# Screening crystals that contain germanium for a given band gap

My goal was to find, among 9 crystals that contain germanium, one whose band gap comes to 4.80 eV within 0.09 eV. I ran r2SCAN0 calculations in the unnamed plane-wave code for one candidate at a time. Before these calculations I had relaxed the crystal structures with PBE. The mean atomic mass is already known for every candidate, and I list it below.

| candidate | structure | mean atomic mass (u) |
|---|---|---|
| SiGe5N8 | Pm | 35.9 |
| Si3GeO8 | P2/m | 23.7 |
| In4Si3GeO14 | R-3m | 38.2 |
| HfGe5N8 | Pm | 46.7 |
| Si2GeN4 | Pm | 26.4 |
| In2SiGeO7 | Imma | 40.2 |
| ZrSi4GeN8 | Pm | 27.7 |
| Co4Si3Ge | R3 | 49.1 |
| In4SiGe3O14 | R-3m | 42.2 |

For crystals that contain germanium, previous results suggest that a higher mean atomic mass tends to mean a smaller band gap, and I picked candidates accordingly. I started with In4SiGe3O14, whose band gap came out at 3.88 eV. Too low. Next I took In4Si3GeO14, whose mean atomic mass is lower (38.2 u), and got 4.34 eV. Joining the last two results with a straight line, I expected the target at a mean atomic mass of roughly 34.2 u. So I took SiGe5N8 (35.9 u) and got 4.82 eV. That makes this the crystal I was after, matching 4.80 eV closely enough.